The search looks among 11 crystals that contain tellurium for one with a density of 6.93 g/cm³, within 0.20 g/cm³. Candidates are calculated one by one with LDA in SIESTA 5.4.2. The mean atomic mass is already known for each candidate:

```json
[
  {"candidate": "BiSb3Te5S", "structure": "R3m", "mean atomic mass (u)": 124.43},
  {"candidate": "Zn5Te4Se", "structure": "Cm", "mean atomic mass (u)": 91.63},
  {"candidate": "Cd3Te2Se", "structure": "P6_3mc", "mean atomic mass (u)": 111.90},
  {"candidate": "Hg5Te3Se2", "structure": "I-4m2", "mean atomic mass (u)": 154.37},
  {"candidate": "Mg5TeSe2S2", "structure": "R3m", "mean atomic mass (u)": 47.12},
  {"candidate": "Al8Te3Se3S2", "structure": "Pm", "mean atomic mass (u)": 56.23},
  {"candidate": "GaIn3Te2Se2", "structure": "P3m1", "mean atomic mass (u)": 103.42},
  {"candidate": "PbBi6Te10", "structure": "R-3m", "mean atomic mass (u)": 161.00},
  {"candidate": "Sc2Sb2Te3", "structure": "R-3m", "mean atomic mass (u)": 102.32},
  {"candidate": "MnPdTe2Se2", "structure": "P2/m", "mean atomic mass (u)": 95.75},
  {"candidate": "Zn4Te2SeS", "structure": "Amm2", "mean atomic mass (u)": 78.47}
]
```

Among crystals that contain tellurium, a higher mean atomic mass has mostly gone with a higher density in earlier results. The search uses this to pick the next candidate.

1. The search starts with PbBi6Te10, which gives 8.02 g/cm³.
2. Too high, so the search moves to a lower mean atomic mass. BiSb3Te5S, with 124.43 u, gives 6.85 g/cm³.

This is the crystal sought. The search took two runs.